### Matching a wanted volume per atom within crystals of four elements

PBEsol calculations in VASP 6.6.1, one candidate at a time, seek a volume per atom of 13.64 Å³ (within 0.20 Å³) among 10 crystals of four elements. Already known for all candidates is the mean atomic mass:

```
candidate            mean atomic mass (u)
ScTi2AuO6 (Pmm2)                       43
Hf2TaNbC4 (P2/m)                       85
TiFe2BiO6 (C2/m)                       46
LaYTa2O8 (Cm)                          60
ZnBeCd2Se4 (Pmm2)                      77
AlGa2In3N6 (P31m)                      50
In4NiAg6Au (Cm)                       114
Al6CoCu4Ir (P2/m)                      56
ZrNbCN (P4/mmm)                        53
Ti2NiIrSi2 (Pmn2_1)                    67
```

For crystals of four elements, earlier results link a higher mean atomic mass mostly to a larger volume per atom. The search uses this to choose candidates. ZnBeCd2Se4 comes first and gives 23.57 Å³. To bring the value down, ScTi2AuO6 with a lower mean atomic mass (43 u) is calculated next: 11.85 Å³. Too low, hence a higher mean atomic mass. Al6CoCu4Ir, at 56 u, gives 13.53 Å³. This crystal meets the target 13.64 Å³ within the tolerance and ends the search after three runs.